What biaxial strain in the (0001) plane puts the mean nearest-neighbour distance of CuCl (wurtzite) at 2.3956 Å? Within 0.0010 Å is good enough. We try settings one by one with GFN1-xTB in tblite 0.8.0. Runs are possible at -1, 0, +1 and +2 %. That's the full list.

We start at +2 %. That gives 2.3986 Å. Our value is too high. Because stretching a crystal usually moves its atoms apart, the next step is 0 %. It gives 2.3850 Å. The target is caught between 0 % and +2 %. We go to +1 %, between the two, and get 2.3921 Å. So the search ends without a match. The target is 2.3956 Å. It sits between +1 % and +2 %. There is no setting between those two. The best we have is +2 %, which gives 2.3986 Å. A linear estimate puts the target at about +1.5 %.